Searching among mercury-doped crystals for a target substitution energy

Goal: find which of 13 mercury-doped crystals has a substitution energy of 1.94 eV, within 0.08 eV. We calculate the substitution energy one candidate at a time with PET-OMat-S in UPET.

Earlier calculations give the distance to the site's neighbours for all candidates, collected in this table.

\begin{tabular}{lrrr}
\hline
candidate & crystal structure & defect & mean distance to neighbours (Å) \\
\hline
In7Au4Sn & P-43m & Hg-doped, cell of 24 atoms & 2.9541 \\
Al3Cu2 & P-3m1 & Hg-doped, +1.6\% biaxial strain in the (0001) plane, cell of 45 atoms & 2.8344 \\
ZnSiP2 & I-42d & Hg-doped, cell of 40 atoms & 2.5285 \\
AlBSb2 & R3m & Hg-doped, cell of 28 atoms & 2.7331 \\
AlInCu2O4 & C2/m & Hg-doped, cell of 32 atoms & 2.4000 \\
Cu3Au & Cu3Au type & Hg-doped, cell of 32 atoms & 2.6980 \\
ZnCd2S3 & P3m1 & Hg-doped, cell of 24 atoms & 2.5716 \\
Ga6Sb5As & Pmm2 & Hg-doped, cell of 24 atoms & 2.7848 \\
Y2ScInN4 & I-4m2 & Hg-doped, cell of 32 atoms & 2.4957 \\
Al2PN & P3m1 & Hg-doped, −0.5\% biaxial strain in the (0001) plane, cell of 36 atoms & 2.4545 \\
Al2AsP & P3m1 & Hg-doped, cell of 36 atoms & 2.5918 \\
NaInSe2 & R-3m & Hg-doped, cell of 28 atoms & 2.8992 \\
Ag & fcc & Hg-doped, cell of 27 atoms & 2.9658 \\
\hline
\end{tabular}

Earlier results for mercury-doped crystals show that those with a larger distance to the site's neighbours mostly have a lower substitution energy, which helps pick the next candidate.

Hg-doped AlBSb2 goes first and gives 0.84 eV. Below target. Next is Hg-doped Al2AsP, with a smaller distance to the site's neighbours (2.5918 Å). Result: 1.95 eV. This is the crystal we were looking for, found after two runs.